The target is a density of 5.67 g/cm³ for Cd3Te2Se (Imm2), with a tolerance of 0.01 g/cm³. The setting varied is biaxial strain in the (010) plane, and each point is calculated with PET-MAD-S 1.6 in UPET. The accessible settings are limited to -1.5, -0.75, 0, +0.75 and +1.5 %.

A first calculation at 0 % returns 5.63 g/cm³. Because stretching a crystal usually lowers its density, a value that is too low points to −1.5 % as the next setting. That run gives 5.72 g/cm³. A straight line through the last two runs reaches the target at about −0.67 %. The nearest available setting is −0.75 %, which gives 5.67 g/cm³. That matches the target of 5.67 g/cm³ within the tolerance, and the search stops here.